Which of 14 crystals that contain iron has a net spin moment per atom of 0.456 μB, within 0.070 μB? The net spin moment per atom is calculated with r2SCAN in GPAW, one candidate at a time.

In the following table, the density of states near the Fermi level known from earlier calculations is shown for each candidate.

| candidate | DOS within 0.2 eV of the Fermi level (states/eV per atom) |
|---|---|
| Fe3Co2Ni (P-3m1) | 1.1 |
| Mg2FeCl6 (Fm-3m) | 0.6 |
| InFe6Si (R-3m) | 0.6 |
| Fe3Pt (Cu3Au type) | 0.9 |
| MnFe2NiPt2 (P4/mmm) | 0.7 |
| FeCo2Pd (C2/m) | 0.7 |
| FePtB (Fmmm) | 0.4 |
| Fe5Ni2Pd2Pt (P4mm) | 0.7 |
| FeCoB (Fmmm) | 0.5 |
| Ti2FeCoSb2 (R3m) | 0.5 |
| Fe2Ni (CdI2 type) | 0.9 |
| FeRuBi2O6 (R-3m) | 0.3 |
| GaFe (CsCl type) | 1.0 |
| LaAl2FeO6 (P4/mmm) | 0.1 |

For crystals that contain iron, a larger net spin moment per atom has mostly been found together with a higher density of states near the Fermi level in earlier results, and candidates are chosen on this basis. The first candidate is Fe2Ni, and its net spin moment per atom comes out as 2.126 μB. Since the result is too high, a lower density of states near the Fermi level is required. The candidate FeRuBi2O6 (0.3 states/eV per atom) gives 0.600 μB. By a straight line through the last two points, the target lies near a density of states near the Fermi level of 0.2 states/eV per atom. LaAl2FeO6, with 0.1 states/eV per atom, comes closest and gives 0.500 μB. The search is ended here, since this crystal is the one sought. It was found after three runs.